Suppose we want the density of Ga3InO6 (R3) to be 6.458 g/cm³, give or take 0.080 g/cm³. What share of Ga replaced by Al is needed? Calculations with MACE-MPA-0, using MACE, will tell us. Only the following settings are available for the runs: 0, 33.3, 66.7 and 100 %.

Our first calculation is at 33.3 %. The result is 6.054 g/cm³. Since the result is too low and one point tells us nothing about the direction, we add a run at 100 %. This gives 4.994 g/cm³. Using a linear estimate based on the last two runs, the target should lie at about 8 %. We try 0 %, the nearest available setting, which gives 6.498 g/cm³. That is close enough to the target of 6.458 g/cm³, and we can stop.